The search covers 12 crystals of space group Pm and stops at one whose maximum zone-centre phonon frequency without LO shift is 279.65 cm⁻¹, within 20.00 cm⁻¹. Calculations use PET-OMat-S in UPET 0.3.1, one candidate per run.

The table below collects the bulk modulus of all candidates, as obtained in earlier calculations.

```
candidate	bulk modulus (GPa)
Mn3WAs2P2	124.99
Co2Ni2SiGe	191.37
ZrHfCN	234.53
ZrNiPt2Si4	142.15
ScAl2GaN4	166.97
CoNiPt2Ge4	137.55
PdPt3Si2Ge2	149.09
Al4B4P3N5	160.16
Zn7HgTe7Se	41.58
Ce2Br3Cl3	26.49
ScNbNi2	138.52
Ni2PtSi2Ge	155.21
```

Among crystals of space group Pm, a higher bulk modulus mostly goes with a higher maximum zone-centre phonon frequency without LO shift, according to earlier results. This guides the choice of candidates. For Ce2Br3Cl3, the first candidate, the result is 200.97 cm⁻¹. Too low. The next candidate, Zn7HgTe7Se, has a higher bulk modulus of 41.58 GPa and gives 189.95 cm⁻¹. For Zn7HgTe7Se, the result moved the wrong way. The bulk modulus is therefore not the only factor, and the search continues. With the value too low, CoNiPt2Ge4 follows, with a higher bulk modulus of 137.55 GPa. It yields 269.59 cm⁻¹. With this value inside the tolerance, the crystal is the one sought, and the workflow finishes after three runs.